I looked for the biaxial strain in the (010) plane that brings the strain normal to the plane of MgGeN2 (P2_1/c) to 2.25 %, within 0.20 %, using PBEsol in VASP. For reference, the setup only allows runs at -2, -1, +1 and +2 %.

First run: -1 %, giving 1.05 %.

The current value is too low, and a crystal that is stretched in a plane usually gets thinner across it. That makes -2 % the sensible next step. It gave 2.15 %. That sits within the tolerance of the target, so no further runs are needed. Total: two runs.